For Mn3Ge (P6_3/mmc), we look for the pressure that brings the density to 8.80 g/cm³, within 0.02 g/cm³. Each setting is calculated with PET-OMat-S, using UPET. The calculations are limited to 0, 4, 8, 12 and 16 GPa, and no other settings are possible.

A first calculation at 0 GPa gives 8.50 g/cm³. The value so far is too low. Since pressure raises the density, the next setting should lie on the side that corrects this, so the next run uses 4 GPa. It gives 8.68 g/cm³.

A linear estimate through the two latest runs points to about 6.7 GPa. Taking the nearest setting, 8 GPa, we obtain 8.79 g/cm³. This is within the tolerance, so the search stops here.

The runs made so far are gathered in the following table, in order.

```
pressure (GPa),density (g/cm³)
0,8.50
4,8.68
8,8.79
```